## Finding the strain along [0001] under uniaxial stress that gives Al2O3 (R3m) a wanted mean nearest-neighbour distance

The question is which strain along [0001] under uniaxial stress gives Al2O3 (R3m) a mean nearest-neighbour distance of 1.873 Å, allowing a deviation of 0.001 Å. I answer it with UPET, at the PET-MAD-S 1.6+D3(BJ) level. Calculations can be done at -2.4, -1.2, 0, +1.2 and +2.4 % and at no other settings.

At 0 % the result is 1.861 Å. I next try +2.4 %, because the current value is too low and stretching a crystal usually moves its atoms apart. The run gives 1.872 Å. This is within the tolerance, so I stop here.